Target: a formation energy of −0.50 eV/atom, within 0.10 eV/atom, for one of 10 crystals that contain titanium. Calculations are done one at a time with PBEsol in Quantum ESPRESSO. The mean atomic mass, already known, is listed for each candidate:

```
candidate	structure	mean atomic mass (u)
BaCaTi2O6	Fm-3m	37
Ti2Ta3C5	C2/m	70
Mg4TiSiO8	P3m1	22
TiMo2N3	P-6m2	47
Ca2TiMnO6	P4/mmm	28
Ti2WN3	I4/mmm	54
Ti2AlSn	P6_3/mmc	60
TiNiRuW	F-43m	98
KNa2Ti2AgO6	C2	32
Zr3Hf2Ti3N8	P2/m	55
```

Guide for the choice: in earlier results for crystals that contain titanium, mean atomic mass and formation energy mostly rise together.

1. For Mg4TiSiO8, taken first, the formation energy is −2.85 eV/atom.
2. The result lies below the target. The next candidate therefore has a higher mean atomic mass: Ti2Ta3C5, at 70 u, which gives −0.84 eV/atom.
3. To bring the value up, TiNiRuW is chosen (mean atomic mass 98 u, higher). Result: −0.09 eV/atom.

Search ends without a match. From the results so far and the rule guiding the search, the wanted crystal should have a mean atomic mass between 70 u and 98 u, but none of the untried candidates falls in that range. Closest result: Ti2Ta3C5, with −0.84 eV/atom. Total: three runs.